### Finding the strain along [0001] under uniaxial stress that gives TiRuO3 (R3c) a chosen band gap

The aim is to find the strain along [0001] under uniaxial stress at which the band gap of TiRuO3 (R3c) reaches 0.337 eV, within 0.010 eV. Calculations with PBE in CP2K answer this. Structural relaxation preceded these calculations and was done with r2SCAN. Only the settings -1, 0, +1 and +2 % are accessible in the calculations.

A first calculation is made at 0 %. It yields 0.459 eV.

Since the value is too high and one run gives no direction, the next run is at +2 %. It yields 0.335 eV. With this result, the target of 0.337 eV is met within the tolerance. The search is complete.